**Choosing one of the crystals of space group Fm-3m by its transverse speed of sound**

I tried to identify which of 11 crystals of space group Fm-3m has a transverse speed of sound matching 3.24 km/s within 0.10 km/s. For this I ran PET-OMat-S calculations in UPET, one candidate at a time. Earlier calculations give the mean nearest-neighbour distance for every candidate. I list them below.

| candidate | mean nearest-neighbour distance (Å) |
|---|---|
| Cs2PtCl6 | 2.6625 |
| LaNi2PbS6 | 2.4695 |
| KBaTi2O6 | 2.1674 |
| Ca6BiSbN2 | 2.6508 |
| SrFeRu2O6 | 2.1245 |
| AgPt7 | 2.8130 |
| Fe3Ni | 2.4618 |
| Cs2AlAgBr6 | 2.8541 |
| LaAl2FeO6 | 2.0301 |
| MnFePd6 | 2.7602 |
| Ba2CaTeO6 | 2.2019 |

For crystals of space group Fm-3m, earlier results suggest that the transverse speed of sound is mostly lower when the mean nearest-neighbour distance is larger. I used this rule to pick candidates.

The search started with LaNi2PbS6, whose transverse speed of sound turned out to be 1.43 km/s.

Because the result was too low, I looked for a smaller mean nearest-neighbour distance and chose LaAl2FeO6 at 2.0301 Å. I got 3.95 km/s.

Using the last two results for a linear estimate, I expected the target at a mean nearest-neighbour distance of about 2.1539 Å. Among the remaining crystals, KBaTi2O6 with 2.1674 Å was the nearest, and its result was 4.39 km/s.

Against my expectation, KBaTi2O6 moved the result away from the target. So other things besides the mean nearest-neighbour distance must play a role, and I carried on. To bring the result down, I went to Fe3Ni, which has a larger mean nearest-neighbour distance (2.4618 Å). Its result was 2.74 km/s.

This was too low, so I chose a crystal with a smaller mean nearest-neighbour distance next: Ba2CaTeO6, whose mean nearest-neighbour distance is 2.2019 Å. It gave 3.29 km/s.

This crystal is the one I was looking for, so the search ended there.